Search among 10 crystals that contain niobium for a shear modulus of 147.4 GPa, tolerance 5.0 GPa. Each candidate run separately with PET-OMat-S in UPET 0.3.1.

Below is the volume per atom for every candidate, taken from earlier calculations.

\begin{tabular}{lr}
\hline
candidate & volume per atom (Å³) \\
\hline
Ta3Nb3Sb2 (R-3) & 18.78 \\
NbRu3Si2 (P4/mmm) & 13.72 \\
Zr2NbC (P6\_3/mmc) & 17.39 \\
TaNbCN (Pma2) & 11.03 \\
NbVO4 (I4\_1md) & 11.65 \\
Ta7NbC2N2 (Pm) & 13.78 \\
TaNbO4 (I4\_1md) & 12.19 \\
BaNbMnAs2 (I-4m2) & 22.97 \\
Nb3Bi (Pm-3n) & 19.65 \\
ZrTa2Nb2WN6 (P-6) & 11.77 \\
\hline
\end{tabular}

We pick using a trend seen before in crystals that contain niobium. Those with a larger volume per atom mostly have a lower shear modulus. The trend is not assumed beyond crystals that contain niobium.

1. First candidate: Nb3Bi. Shear modulus: 37.5 GPa.
2. Too low a result points to a smaller volume per atom, and TaNbCN, at 11.03 Å³, is calculated next, yielding 148.0 GPa.

The crystal we looked for is found. The search ends.